# Finding the pressure that gives Pt (fcc) a set density of states near the Fermi level

The task: find the pressure that gives Pt (fcc) a density of states near the Fermi level of 1.75 states/eV per atom, within 0.01 states/eV per atom. We calculate with r2SCAN in GPAW. The runs exist for 0, 3, 6 and 12 GPa, and for no other settings.

We begin with 12 GPa. This gives 1.67 states/eV per atom.

With the first run placed at the extreme end of the range and its result too low, the search could only move in one direction. 3 GPa was therefore tried next, giving 1.74 states/eV per atom. The result is within the tolerance, so no further run is needed.